PbO (single layer): finding the share of O replaced by S that gives a chosen film height

I looked for the share of O replaced by S at which PbO (single layer) has a film height of 2.374 Å, allowing 0.010 Å either way, and used MACE-MPA-0 in MACE for every run. Runs can be done at 0, 25, 50, 75 and 100 % and at no other setting.

My first run was at 25 %. It gave 2.411 Å. The result lies above the target, but one run says nothing about the direction, so I added a run at 0 %. That gave 2.378 Å. Since this lies within the tolerance, no further runs were needed. The search took two runs in total.